We searched among 11 films with (11-20) faces that contain silicon for one with an electron affinity of 3.67 eV, within 0.03 eV, calculating the electron affinity with LDA in VASP 6.6.1 for one candidate at a time. The structures entering the calculations were taken from an earlier relaxation with PBE.

The candidates and their band gap, taken from earlier calculations, are summarised in the following table.

| candidate | crystal structure | film | band gap (eV) |
|---|---|---|---|
| SiPb(11-20) | wurtzite | 8.8 Å | 0.3 |
| TiSi3C4(11-20) | P3m1 | 6.3 Å | 1.0 |
| Si2Ge(11-20) | P3m1 | 5.9 Å, H-capped | 1.4 |
| Si3Sn(11-20) | R3m | 10.2 Å, H-capped | 0.9 |
| Si2Sn(11-20) | P-3m1 | 8.3 Å, H-capped | 1.2 |
| Si2GeSn(11-20) | P3m1 | 8.2 Å, H-capped | 1.3 |
| Si(11-20) | R-3 | 7.1 Å, H-capped | 1.3 |
| HfSiC2(11-20) | R3m | 9.9 Å | 0.7 |
| MgSiO3(11-20) | R3c | 9.8 Å | 3.3 |
| SiGe(11-20) | P3m1 | 6.0 Å, H-capped | 1.4 |
| SiGe2Sn(11-20) | R3m | 8.4 Å, H-capped | 0.8 |

Earlier results for films with (11-20) faces that contain silicon show that those with a larger band gap mostly have a smaller electron affinity, and this trend guided the choice among the candidates.

For the first candidate, TiSi3C4(11-20), we obtain an electron affinity of 4.14 eV. This is above the target, so we turned to a crystal with a larger band gap, namely Si2Ge(11-20) (1.4 eV), which gives 3.49 eV. As the value lies below the target, the search continued with Si2Sn(11-20), which has a smaller band gap of 1.2 eV and gives 3.69 eV. This crystal is therefore the one sought, and the search ended after three runs.